We want the pressure at which CO2 (Pnma) has a maximum zone-centre phonon frequency without LO shift of 2491 cm⁻¹, within 1 cm⁻¹. To find it, runs are made with HSE06+D3 in VASP. A run may be requested at 0, 1, 2 and 3 GPa, but not at any other setting.

At 1 GPa, the starting point, the result is 2486 cm⁻¹. This is below the target. With only one result, the direction is not yet known, so a second run at 3 GPa is needed. It yields 2497 cm⁻¹. A straight line through the last two runs reaches the target at about 1.9 GPa. The nearest available setting is 2 GPa, which gives 2491 cm⁻¹. Since this is close enough to 2491 cm⁻¹, the search ends at this point.